At which pressure does the lattice thermal conductivity at 300 K of SrCl2 (fluorite) come to 4.0 W/(m K), within 0.1 W/(m K)? Calculations with PET-OMat-S, run in UPET 0.3.1, are used to settle this. Calculations are limited to a fixed set of settings, namely 0, 1.5, 3 and 4.5 GPa.

The search begins at 0 GPa, where the calculation gives 2.0 W/(m K).

With the starting setting at the edge of what is available and its result below the target, the search can only proceed in one direction. It moves to 3 GPa, where the calculation returns 4.0 W/(m K).

The result is within the tolerance, so the workflow accepts it and stops the search.